At what pressure does the band gap of AlB3PN3 (Imm2) reach 1.072 eV, within 0.010 eV? Calculations with optB88-vdW in CP2K 2026.2 answer this question. The calculations start from structures relaxed with another method, rev-vdW-DF2. The settings open to calculation are 0, 1.5, 3, 4.5 and 6 GPa.

The first run, at 0 GPa, gives 1.282 eV. With the first run at the edge of the range and its value too high, one side of the range is closed. The next run is at 1.5 GPa. Its value is 1.185 eV. By a linear estimate, the target lies at about 3.2 GPa. The closest setting we can use is 3 GPa, which gives 1.119 eV. A linear estimate from the last two runs puts the target near 4.1 GPa. We run at 4.5 GPa, the closest available setting, and obtain 1.071 eV. With this result the target is met within the tolerance. In total the search took four runs.